The question here is at which biaxial strain in the (100) plane the minimum direct gap of ZrHf3S8 (C2/m) reaches 0.794 eV, to within 0.006 eV. We answer it with PBE+D3(BJ) calculations in GPAW. Runs were not possible at arbitrary settings. We could use -1.5, 0, +1.5 and +3 % and no others.

To start, we try 0 %, which gives 0.846 eV. That is higher than we want. One run alone does not show which way the setting should change, so a second run follows at +3 %, giving 0.918 eV.

Drawing a straight line through the last two results, we expect the target near −2.2 %. We take the closest setting we can, −1.5 %, and get 0.797 eV. This meets the target within the tolerance, and the search stops here. All together, three runs were made.